The question addressed here is which thickness of a film with (0001) faces gives SiO2 (P3_221) an electron affinity of 4.545 eV, to within 0.009 eV. Runs are carried out with PBEsol in Quantum ESPRESSO. The available runs are restricted to 5.5, 9.1, 12.7 and 16.4 Å.

At 12.7 Å, the starting point, the result is 4.580 eV. The value is too high. With only one point there is no indication of direction, so a second run follows at 16.4 Å, giving 4.546 eV. The result is within tolerance, which concludes the search.